## Tuning the volume per atom of SiGe2 (I4_1/amd) by biaxial strain in the (001) plane

We seek the biaxial strain in the (001) plane that brings the volume per atom of SiGe2 (I4_1/amd) to 23.05 Å³. The tolerance is 0.04 Å³. Calculations use PBE in CP2K 2026.2. Calculations are available only at 0, +1, +2 and +3 %.

At 0 %, the result is 22.73 Å³.

The current result is too low. It is known that stretching a crystal usually gives it more volume. The search therefore moves to +1 %, which gives 23.03 Å³. The target is reached within the tolerance. In total, two runs were made.